We look for a crystal with a change in volume per atom of 3.4 %, give or take 0.2 %, among 11 mercury-doped crystals. Each candidate is calculated in turn with PBEsol in Quantum ESPRESSO 7.5.

The candidates and their distance to the site's neighbours, as known from earlier calculations, are these:

| candidate | crystal structure | defect | mean distance to neighbours (Å) |
|---|---|---|---|
| Ga2CdGeN4 | I-4 | Hg-doped, +1.5% biaxial strain in the (001) plane, cell of 32 atoms | 2.24 |
| LaTl3 | Cu3Au type | Hg-doped, cell of 32 atoms | 3.36 |
| LaAlO3 | I4/mcm | Hg-doped, cell of 40 atoms | 2.16 |
| InGaZnO4 | R3m | Hg-doped, cell of 28 atoms | 2.14 |
| Nb3In | Pm-3n | Hg-doped, cell of 32 atoms | 2.94 |
| SrLaAlO4 | I4mm | Hg-doped, cell of 35 atoms | 2.18 |
| CsAlO2 | I4_1/amd | Hg-doped, −1% biaxial strain in the (001) plane, cell of 32 atoms | 2.17 |
| In2S3 | R-3c | Hg-doped, cell of 30 atoms | 2.68 |
| CaAgPO4 | Cmcm | Hg-doped, cell of 28 atoms | 2.56 |
| GaIn2SbAs2 | P3m1 | Hg-doped, cell of 24 atoms | 2.65 |
| AlGaIn2P4 | P-4m2 | Hg-doped, cell of 32 atoms | 2.52 |

In mercury-doped crystals, as earlier results show, the change in volume per atom mostly decreases as the distance to the site's neighbours becomes larger. This served as our guide in the search.

1. The first candidate is Hg-doped AlGaIn2P4, and its change in volume per atom comes out as 1.1 %.
2. Too low, so we move to a smaller distance to the site's neighbours. The candidate Hg-doped InGaZnO4 has 2.14 Å and gives 3.4 %.

This crystal therefore meets the requirement, which completes the search after two runs.